Tuning the minimum direct gap of AlN (wurtzite) by strain along [1-100] under uniaxial stress

The aim was to find the strain along [1-100] under uniaxial stress that brings the minimum direct gap of AlN (wurtzite) to 4.12 eV, within 0.01 eV. I calculated it with PBE+D3(BJ) in CP2K. For the structures I relied on a prior relaxation with PBEsol. Calculations are possible at -0.5, 0, +0.5 and +1 % only, and at no other setting.

My first run was at 0 %, and the result is 4.19 eV. Since the result is too high and one run cannot show the direction, I ran a second calculation at -0.5 %. The result is 4.23 eV. Drawing a straight line through the last two points puts the target at about +0.88 %. At +1 %, the closest available setting, the result is 4.12 eV. This is within the tolerance, so I ended the search here.